For LiTaO3 (R3c), a density of 7.833 g/cm³ is wanted, with a tolerance of 0.030 g/cm³. The biaxial strain in the (11-20) plane is changed from run to run, and the density is calculated each time with LDA in SIESTA 5.4.2. For this question, the settings at which runs can be carried out are -2.4, -1.2, 0, +1.2 and +2.4 %, and no others.

At 0 %, the first run gives 7.694 g/cm³.

A value that is too low has been obtained. As stretching a crystal usually lowers its density, the next run is made at −1.2 %. This run yields 7.826 g/cm³. This is within the tolerance, so the search is complete.